**Search over the biaxial strain in the (0001) plane for a specified mean nearest-neighbour distance in AlGa3Sb2As2 (R3m)**

The aim here is to find the biaxial strain in the (0001) plane at which AlGa3Sb2As2 (R3m) has a mean nearest-neighbour distance of 2.573 Å, within 0.001 Å, using PBE calculations in VASP. Calculations can be carried out only at 0, +0.75, +1.5 and +2.25 %, so any answer is restricted to these settings.

The first run, at 0 %, gives 2.554 Å. At this point the result is too low. It is known that stretching a crystal usually moves its atoms apart, so the search moves to +1.5 %, obtaining 2.567 Å. Drawing a straight line through the two most recent points suggests about +2.19 %. The closest setting that can be used is +2.25 %, yielding 2.573 Å. With this value inside the tolerance, the workflow finishes.